Calculations with PBEsol in GPAW are used to find the biaxial strain in the (0001) plane at which the mean nearest-neighbour distance of BaLiP (P-62m) equals 3.010 Å within 0.001 Å. The available settings are 0, +0.8, +1.6 and +2.4 %. No other setting can be run.

A first run at 0 % yields 3.000 Å.

It is known that stretching a crystal usually moves its atoms apart. Because the current value is too low, the next run used +0.8 % and obtained 3.010 Å.

This is within the tolerance. The search is complete after two runs.